For HgPt2Te3 (P-3m1), the share of Pt replaced by Pd required for a density of 11.1 g/cm³ within 0.1 g/cm³ is located by successive PBEsol runs in VASP. Calculations are available only at the following settings: 0, 25, 50, 75 and 100 %.

The search starts at 25 %, giving 10.7 g/cm³. The result is below the target. A single run does not indicate the direction, so 0 % is tested next, giving 11.1 g/cm³. This lies within the tolerance, and the search ends.